Which of 9 crystals of space group Pm has an effective hole mass of 0.705 mₑ, within 0.030 mₑ? The effective hole mass is calculated for one candidate at a time, with PBEsol in Quantum ESPRESSO.

Earlier calculations give the band gap of each candidate. The table lists them.

<table>
<tr><th>candidate</th><th>band gap (eV)</th></tr>
<tr><td>AlGaB4N6</td><td>2.6</td></tr>
<tr><td>ZnCd4HgTe6</td><td>0.4</td></tr>
<tr><td>AlIn7AsP7</td><td>0.6</td></tr>
<tr><td>Mg4TeSe2S</td><td>1.8</td></tr>
<tr><td>Y3Sc2InN6</td><td>0.5</td></tr>
<tr><td>MgZn2CdTe4</td><td>1.0</td></tr>
<tr><td>AlGa2InAs2P2</td><td>0.9</td></tr>
<tr><td>Al2Ga2InAs3P2</td><td>0.7</td></tr>
<tr><td>La8Se3S3N4</td><td>0.9</td></tr>
</table>

Earlier results for crystals of space group Pm show that a larger band gap mostly goes with a larger effective hole mass. We use this to choose.

We begin with AlGa2InAs2P2 and get 0.196 mₑ. The result is below the target. We pick a crystal with a larger band gap. This is Mg4TeSe2S, at 1.8 eV. It gives 0.505 mₑ. Linear estimate for the band gap: about 2.4 eV. Nearest remaining candidate: AlGaB4N6, with 2.6 eV. Result: 0.804 mₑ. Result: no crystal found. The runs so far and the search rule place the band gap between 1.8 eV and 2.6 eV. No untried candidate lies in that range. The closest value came from AlGaB4N6, with 0.804 mₑ.